## Screening indium-doped crystals by maximum gap near the Fermi level

One at a time, 13 indium-doped crystals are calculated with r2SCAN in VASP 6.6.1 until one has a maximum gap near the Fermi level of 2.943 eV, within 0.100 eV. Values of distance to the site's neighbours for the candidates come from earlier calculations and are given below.

| candidate | crystal structure | defect | mean distance to neighbours (Å) |
|---|---|---|---|
| RbCdF3 | cubic perovskite | In-doped, cell of 35 atoms | 2.13 |
| SiGe3O8 | P2 | In-doped, cell of 24 atoms | 2.10 |
| Si7Ge | Amm2 | In-doped, cell of 32 atoms | 2.54 |
| MgGeN2 | Pna2_1 | In-doped, cell of 32 atoms | 2.11 |
| Cd2HgF6 | P-3m1 | In-doped, cell of 36 atoms | 2.22 |
| Mg3ZnO4 | P3m1 | In-doped, cell of 32 atoms | 2.12 |
| Si5GeSn2 | P-42m | In-doped, cell of 32 atoms | 2.58 |
| Sc3AlN4 | I4/mmm | In-doped, cell of 32 atoms | 2.32 |
| Ba2TaGaO6 | Fm-3m | In-doped, cell of 40 atoms | 2.82 |
| AlGaAsP | Pmm2 | In-doped, cell of 32 atoms | 2.56 |
| ZrMnF6 | Fm-3m | In-doped, cell of 32 atoms | 2.10 |
| SnO2 | – | In-doped, sheet, cell of 36 atoms | 2.16 |
| Al4GaSb2As3 | Imm2 | In-doped, cell of 30 atoms | 2.68 |

In earlier results for indium-doped crystals, the maximum gap near the Fermi level was mostly smaller where the distance to the site's neighbours was larger. This rule, limited to indium-doped crystals, informs the selection.

The search starts with In-doped Si7Ge, whose maximum gap near the Fermi level comes out at 0.294 eV. Since the value is too low, In-doped SiGe3O8 is chosen for its smaller distance to the site's neighbours of 2.10 Å. Its result is 2.903 eV. The crystal matches the target of 2.943 eV, so no further crystals need checking.